Runs with MACE-MPA-0 in MACE determine at which strain along [100] under uniaxial stress the volume per atom of Sn3Pb4Te7 (C2/m) comes to 34.418 Å³, within 0.040 Å³. Only the settings 0, +1, +2 and +3 % are accessible to the calculations.

Starting at 0 %, the result is 34.290 Å³. As the value is too low and stretching a crystal usually gives it more volume, the next run uses +2 %. The result is 34.731 Å³. The last two runs, joined by a straight line, point to about +0.6 %. The nearest setting, +1 %, gives 34.509 Å³. None of the available settings meets the target. The results for 0 % and +1 %, which are neighbours, enclose 34.418 Å³ but both lie outside the tolerance. Of the two, +1 % is closer, with 34.509 Å³. Linear interpolation gives an estimate of about +0.6 %.